A target minimum direct gap among crystals that contain lutetium

Using VASP 6.6.1 with PBEsol, minimum direct gap is calculated candidate by candidate to find which of 10 crystals that contain lutetium reaches 4.302 eV within 0.100 eV.

For each candidate, the mean nearest-neighbour distance from earlier calculations is shown below.

```
candidate,mean nearest-neighbour distance (Å)
LuYAl2O6 (R32),1.9443
La2LuScO6 (P-6m2),2.1665
LuYO3 (R32),2.2003
LuYSc2O6 (Imm2),2.0966
LaLuMgS4 (I4mm),2.4825
LuVS4 (I4_1/amd),2.2222
Lu2Pb2O7 (Fd-3m),2.1865
LuTaO4 (P2/c),1.9665
LuNiP (half-Heusler),2.5080
LaLuV2O8 (I-4m2),1.8173
```

The choice of candidates relies on a trend from earlier results for crystals that contain lutetium: a larger mean nearest-neighbour distance mostly goes with a smaller minimum direct gap.

Starting with La2LuScO6 yields 3.343 eV.

Next is LuTaO4, whose mean nearest-neighbour distance of 1.9665 Å is smaller. Its result is 4.266 eV.

With this, the crystal sought is found after two runs.